# Looking through crystals that contain oxygen for a target minimum direct gap

This search goes through 10 crystals that contain oxygen, calculating one minimum direct gap at a time with PBEsol0 in the unnamed plane-wave code, until one comes within 0.1 eV of 4.8 eV. For the structure relaxation, PBEsol was used, which is not the method behind the values shown here.

Here are the candidates with their mean atomic mass, which is known in advance.

```
candidate    structure  mean atomic mass (u)
LaScAl2O6        I-42m                 33.38
Sr2ZrPbO6         Amm2                 56.97
BaScBO3F2        P-62c                 34.89
In3Ag5O4            Cm                 78.98
Zr2Hf2SnO10       R-3m                 54.54
Ba2HfTiO6        Fm-3m                 59.70
GaFeO3             R32                 34.71
Mg3ZnO4         P4/mmm                 25.29
NbInO4           I-4m2                 45.29
NaNbO3             R3c                 32.78
```

Earlier results for crystals that contain oxygen show that those with a higher mean atomic mass mostly have a smaller minimum direct gap. We use this to guide the choice of the next candidate.

A first calculation for LaScAl2O6 gives 5.4 eV. Since the result is above the target, we look for a higher mean atomic mass. BaScBO3F2, at 34.89 u, gives 8.1 eV. Here the rule of thumb fails: the result for BaScBO3F2 lies further from the target. Other things besides the mean atomic mass matter, and we go on. Since the result is above the target, we look for a higher mean atomic mass. Ba2HfTiO6, at 59.70 u, gives 4.7 eV. This crystal is the one we were looking for, so the search ends after three runs.